Formation energy among crystals of four elements

Which of 11 crystals of four elements has a formation energy of -1.338 eV/atom, within 0.090 eV/atom? The formation energy is calculated for one candidate at a time, with PBEsol in VASP 6.6.1. Earlier calculations provide the mean nearest-neighbour distance. The table shows it for each candidate.

```
candidate           mean nearest-neighbour distance (Å)
TaNb3Sb2As2 (Cm)                                  2.641
MgAg2GeS4 (Aem2)                                  2.321
MgZn2SnO4 (Cm)                                    1.998
Sr2TiTaO6 (P4/mmm)                                2.146
Zr2HfC2N (P3m1)                                   2.284
Zn4Sn4SbP7 (P1)                                   2.411
Li2Mg2PN (R3m)                                    2.257
ZrSiGe2O8 (C2/m)                                  1.849
TiCoCuPt (P4mm)                                   2.499
YScGa2N4 (R3m)                                    2.206
CdGeAs4C2 (P-6m2)                                 2.437
```

We choose by mean nearest-neighbour distance. For crystals of four elements, a larger mean nearest-neighbour distance has mostly gone with a higher formation energy.

TiCoCuPt is calculated first. Its formation energy is -0.276 eV/atom. The value is too high. A smaller mean nearest-neighbour distance should help, so we try Zr2HfC2N (2.284 Å). It gives -1.341 eV/atom. This crystal fits. The search stops here.